CoNi2PtSi4 (Pm): locating a target volume per atom as a function of biaxial strain in the (001) plane

For CoNi2PtSi4 (Pm), the biaxial strain in the (001) plane yielding a volume per atom of 12.74 Å³ to within 0.02 Å³ is sought. SevenNet-l3i5 calculations with SevenNet are used for this purpose. No settings other than -2, -1, 0, +1 and +2 % were available for the calculations.

A value of 12.82 Å³ results from the initial calculation at 0 %. The current value was too high. Given that stretching a crystal usually gives it more volume, a run at -2 % was carried out, and 12.65 Å³ was found. From a straight line through the two most recent results, the target is expected at about -0.9 %. At -1 %, the nearest available setting, 12.73 Å³ is obtained. The result falls within the tolerance, and the search was terminated at this point.